Calculations with PBEsol in VASP are used to find at which biaxial strain in the (100) plane the mean nearest-neighbour distance of AgMo (Cmmm) comes to 2.6366 Å, within 0.0009 Å. Calculations can be done at -2.4, -1.6, -0.8 and 0 % only.

The first run, at -1.6 %, gives 2.6391 Å. The value is too high, and the direction is not yet known. A run at 0 % gives 2.6315 Å. A linear estimate from the last two runs puts the target near -1.07 %. We run at -0.8 %, the closest setting, and get 2.6348 Å. The target of 2.6366 Å lies between the results for -1.6 % and -0.8 %, which are neighbouring settings. Neither result is within the tolerance. The closest is -0.8 %, with 2.6348 Å. A straight line between the two results reaches the target at about -1.13 %.